This section follows a search for the strain along [100] under uniaxial stress at which the density of W3MoS8 (Imm2) equals 7.35 g/cm³ within 0.01 g/cm³, using PBE+D3(BJ) in VASP. It is worth keeping in mind that the runs are limited to a fixed set of settings, namely -3, -2, -1 and 0 %.

Our first run is at 0 %. It gives 7.20 g/cm³. Our current result is too low. We know from physics that stretching a crystal usually lowers its density. This points to -1 % as the next setting, and the calculation gives 7.25 g/cm³. The linear estimate from the last two runs is about -3.0 %. The nearest available setting is -3 %, and there the value is 7.35 g/cm³. With this value inside the tolerance, the search is complete after three runs.